The objective is a density of 5.49 g/cm³ for NaEuZn2 (P4/mmm), to within 0.02 g/cm³, by adjusting the pressure. Each run is a PBE calculation in VASP. Calculations are available only at the following settings: 0, 1, 1.5 and 2 GPa.

An initial run is made at 0 GPa and gives 5.08 g/cm³. With the result too low, the next setting is chosen on the side indicated by physics: pressure raises the density. The run at 1 GPa returns 5.30 g/cm³.

The linear estimate based on the last two runs is approximately 1.86 GPa. The closest setting that can be used is 2 GPa, and it yields 5.48 g/cm³. The result is close enough to the target, and the search stops after three runs.